Selecting from crystals that contain indium by effective hole mass

Of 11 crystals that contain indium, one was sought with an effective hole mass of 0.588 mₑ, within 0.020 mₑ. The effective hole mass was calculated candidate by candidate, using PBEsol in Quantum ESPRESSO. The band gap of each candidate was already known from earlier calculations:

```
candidate            band gap (eV)
Sc2Al2GaInN6 (P1)             1.99
Sc5AlIn2N8 (P2)               1.30
Al3InSb2As2 (Fmm2)            0.47
Y2InN3 (I4/mmm)               0.68
Ga4In3P7 (R3m)                0.72
Al3In4As4P3 (R3m)             0.42
Sc6Al4GaInN12 (P-1)           1.07
ScGa2In3N6 (C2/m)             1.08
Ba3In2O5F2 (I4/mmm)           1.79
AlGa3In8P12 (P1)              0.82
AlGa5In2P8 (P3m1)             0.67
```

Earlier results for crystals that contain indium showed that those with a larger band gap mostly had a larger effective hole mass. This guided the choice of candidates. First candidate: AlGa5In2P8. Its effective hole mass came out as 0.321 mₑ. To bring the value up toward the target, a larger band gap was tried: Sc5AlIn2N8, at 1.30 eV, which gave 0.693 mₑ. From a straight line through the last two points, the target lay at a band gap of about 1.12 eV. ScGa2In3N6, at 1.08 eV, was the closest match left, and it gave 0.605 mₑ. The value fell within the tolerance, so the search ended with this crystal.